To find the strain along [001] under uniaxial stress that brings the transverse strain of Ta3Si (P4_2/n) to -0.486 % (within 0.050 %), a series of PBEsol calculations was run in the unnamed code. Only the following settings can be checked: -1.6, -0.8, +0.8 and +1.6 %.

A first calculation at -0.8 % returns 0.245 %. At this stage the value is too high. Given that a crystal that is stretched in one direction usually shrinks across it, +1.6 % is the setting to try. It returns -0.460 %. This lies within tolerance of the target of -0.486 %, and the search ends after two runs.